To find the strain along a shortest lattice vector under uniaxial stress that brings the minimum direct gap of BN (single layer) to 4.633 eV (within 0.007 eV), a series of PBEsol calculations was run in FLEUR. All geometries come from an earlier relaxation with PBE. Only the following settings can be checked: -2.4, -1.2, 0, +1.2 and +2.4 %.

At 0 %, the starting point, the result is 4.619 eV.

That is too low, and one run does not show which way to go. A second run at -1.2 % gives 4.655 eV.

Between -1.2 % and 0 %, which are adjacent settings, the results straddle the target of 4.633 eV. Neither falls within tolerance, so the search stops with no setting found. 0 % comes closest with 4.619 eV, and a straight line between the two results gives roughly -0.5 %.